## Search over share of Rb replaced by K for a target lattice parameter c in Rb2NiO2 (I4/mmm)

This report covers a search for the share of Rb replaced by K that gives Rb2NiO2 (I4/mmm) a lattice parameter c of 13.068 Å within 0.020 Å, based on SevenNet-0+D3(BJ) calculations in SevenNet. Runs can only be made at the following settings: 0, 25, 50, 75 and 100 %.

A first run at 25 % gives a value of 13.317 Å.

Since the value is too high and one run does not show the trend, the next run is at 50 %. Result: 13.232 Å.

A straight line through the two latest points meets the target near 98 %, so 100 % is chosen. Result: 13.055 Å.

This agrees with the target within tolerance, which ends the search.